**NbN (WC type): setting the mean nearest-neighbour distance by means of biaxial strain in the (0001) plane**

The aim is to find the biaxial strain in the (0001) plane at which the mean nearest-neighbour distance of NbN (WC type) reaches 2.2452 Å, within 0.0007 Å. This is determined by calculations with PBE in VASP 6.6.1. Calculations are available only at the following settings: -0.5, 0, +0.5 and +1 %.

An initial calculation at 0 % yields 2.2349 Å.

With the value too low, the relation that stretching a crystal usually moves its atoms apart determines the side on which to continue. The run at +0.5 % returns 2.2399 Å.

The straight line through the two latest results crosses the target at about +1.03 %. Accordingly, the next run is made at +1 %, the closest available setting. It gives 2.2449 Å.

As this lies within the tolerance, the search terminates here.